# Determination of the pressure at which CdSiAs2 (P3m1) attains a specified density

The density of CdSiAs2 (P3m1) is to be brought to 5.202 g/cm³, within 0.010 g/cm³, by adjusting the pressure. Each run is an LDA calculation in GPAW. Only the settings 0, 1, 2 and 3 GPa may be used for the runs.

Starting at 3 GPa, one obtains 5.349 g/cm³. The last value was too high, and pressure raises the density. Accordingly, 2 GPa is tried next and yields 5.278 g/cm³. Drawing a straight line through the two latest results gives roughly 0.9 GPa. The run is made at 1 GPa, the nearest available, and returns 5.201 g/cm³. That result lies within the tolerance, and the search is complete.